**How a crystal with a target minimum direct gap is picked out from crystals of three elements**

The question is which of 9 crystals of three elements has a minimum direct gap of 0.596 eV, within 0.090 eV. It is answered by calculating the minimum direct gap of the candidates one by one, with PBE+D3(BJ) in VASP 6.6.1. Before these calculations, the crystal structures had been relaxed with r2SCAN. For all candidates, the mean atomic mass is known in advance. It is given in the table below.

| candidate | structure | mean atomic mass (u) |
|---|---|---|
| Cd3TeSe2 | P6_3mc | 103.80 |
| CuPN2 | I-42d | 30.63 |
| MgSiO3 | P2_1/c | 20.08 |
| MgGa2O4 | Imma | 32.54 |
| Ba4Se3S5 | P1 | 78.88 |
| KGaSe2 | I-42d | 66.69 |
| Ge4Se7S | C2 | 72.95 |
| Al2AsP | Cm | 39.96 |
| Ga2HgSe4 | I-4 | 93.70 |

The choice of candidates can be guided by earlier results for crystals of three elements. In those, the minimum direct gap was mostly smaller when the mean atomic mass was higher. To begin with, the minimum direct gap of CuPN2 is calculated. It is 2.118 eV. The result lies above the target. For this reason KGaSe2 is taken next, as its mean atomic mass is higher (66.69 u). A value of 1.813 eV is obtained. A higher mean atomic mass should bring the value down, so Cd3TeSe2 is chosen, with 103.80 u. Its result is 0.158 eV. A straight line through the last two results puts the target at a mean atomic mass of about 93.98 u. Of the remaining candidates, Ga2HgSe4 comes nearest, with 93.70 u, and gives 0.996 eV. The search ends without a match. From the results obtained so far and the rule used to guide the search, the wanted crystal is expected to have a mean atomic mass between 93.70 u and 103.80 u, but none of the untried candidates falls in that range. The closest result, 0.996 eV, was obtained for Ga2HgSe4.